This entry records a search for the biaxial strain in the (001) plane that brings the mean nearest-neighbour distance of AlGa3P4 (P-43m) to 2.3764 Å, with a tolerance of 0.0020 Å. Each run uses PBE in GPAW. Calculations are available only at -2.4, -1.2, 0, +1.2 and +2.4 %.

The search begins at 0 %, which gives 2.3902 Å. At this stage the result is too high. It is known that stretching a crystal usually moves its atoms apart, so the search moved to -2.4 %, which gave 2.3698 Å.

A straight line through the last two runs reaches the target at about -1.6 %. The nearest available setting is -1.2 %, which gives 2.3800 Å. No setting meets the tolerance. The target of 2.3764 Å lies between the results for the neighbouring settings -2.4 % and -1.2 %, but neither is close enough. The nearer is -1.2 %, with 2.3800 Å, and a straight line between the two results reaches the target at about -1.6 %.